The question here is which of 17 crystals of space group P6_3/mmc that contain oxygen has a maximum zone-centre phonon frequency without LO shift of 809.9 cm⁻¹, within 8.0 cm⁻¹, with the maximum zone-centre phonon frequency without LO shift calculated for one candidate at a time at the PBE level in Quantum ESPRESSO 7.5. The volume per atom of each candidate is known from earlier calculations and is listed in the following table.

| candidate | volume per atom (Å³) |
|---|---|
| LiNbO2 | 9.719 |
| YCuO2 | 15.626 |
| ScInO3 | 13.136 |
| YAgO2 | 16.840 |
| MnPbO3 | 13.148 |
| MgO | 11.394 |
| YAuO2 | 16.855 |
| BaMnO3 | 14.108 |
| AlAgO2 | 11.419 |
| LiAlO2 | 10.022 |
| CuScO2 | 13.000 |
| GaInO3 | 11.945 |
| SrMnO3 | 12.771 |
| GaCuO2 | 11.357 |
| AlInO3 | 11.216 |
| AlCuO2 | 10.275 |
| InCuO2 | 14.123 |

For crystals of space group P6_3/mmc that contain oxygen, earlier results show that the volume per atom and the maximum zone-centre phonon frequency without LO shift mostly move in opposite directions, with a larger volume per atom usually coinciding with a lower maximum zone-centre phonon frequency without LO shift, and the search made use of this.

1. The search starts with CuScO2, for which the calculation gives 710.0 cm⁻¹.
2. As the result falls short of the target, the search turns to a crystal with a smaller volume per atom, namely AlCuO2 (10.275 Å³), and obtains 813.6 cm⁻¹.

This value matches the target of 809.9 cm⁻¹ within the tolerance, so this crystal is the one sought.